We have 13 crystals that contain aluminium and want one whose formation energy is -0.1360 eV/atom, plus or minus 0.0300 eV/atom. One candidate at a time, we calculate it with PET-OMAD-S+D3(BJ) in UPET. What we already know for every candidate is the mean atomic mass, listed here.

```
candidate      structure  mean atomic mass (u)
Al3In2As4P          Imm2                 64.12
Al3InSb2As2           C2                 73.64
AlGa5N6               Cm                 38.30
Al7Sb2As5            R3m                 57.64
AlGa4Sb5             R3m                 91.47
AlGa2As3            Imm2                 65.20
Al4As3P             Amm2                 45.46
Al5In3N8            P3m1                 36.96
YScAlN3             Imm2                 33.81
Al2TeSe              R3m                 65.13
AlP          zinc blende                 28.98
Al3SbP2             P3m1                 44.11
Al2InN3               R3                 35.13
```

For crystals that contain aluminium, the mean atomic mass and the formation energy have mostly risen together in earlier results: a higher mean atomic mass, a higher formation energy. That tells us where to look next. We start with Al3In2As4P, and its formation energy comes out at -0.2719 eV/atom. Since that's too low, we look for a higher mean atomic mass. For Al3InSb2As2 the mean atomic mass is 73.64 u, and the result is -0.1492 eV/atom. Since the result is within the tolerance of the target value, this is the crystal we wanted.